For GaCuO2 (R-3m), the mean nearest-neighbour distance depends on the share of Ga replaced by Sc. This search finds the share of Ga replaced by Sc that gives a mean nearest-neighbour distance of 1.8874 Å, within 0.0004 Å. The calculations are done with PET-OMAD-S in UPET. Only the settings 0, 33.3, 66.7 and 100 % are available for runs.

The starting setting is 0 %. The calculated value there is 1.8791 Å. The first run used the setting at one end of the range, and its value is too low. Only settings on one side of it remain. The next run uses 33.3 %. It gives 1.8821 Å.

The last two results define a straight line. This line meets the target at about 92 %. The next run uses the nearest setting, 100 %, and gives 1.8872 Å. The result matches the target of 1.8874 Å within the tolerance. No further runs are needed.